Adjustment of biaxial strain in the (0001) plane to meet a density specification for AlBPN (P-6m2)

Question: at which biaxial strain in the (0001) plane does the density of AlBPN (P-6m2) reach 2.379 g/cm³, within 0.005 g/cm³? Calculations with PET-OMat-S+D3(BJ) in UPET are used to answer it. Only the following settings can be checked: -0.75, 0, +0.75 and +1.5 %.

Run 1 was made at 0 % and gave 2.409 g/cm³. The value so far is too high. Since stretching a crystal usually lowers its density, the next run moves to +1.5 %, which gives 2.347 g/cm³. From the last two points, a linear estimate places the target at about +0.73 %. The run at +0.75 %, the closest setting, returns 2.377 g/cm³. Since this is within tolerance, the search ends after three runs.

The table below gives every run from this memo, in order of execution.

```
strain (%)  density (g/cm³)
0                     2.409
1.5                   2.347
0.75                  2.377
```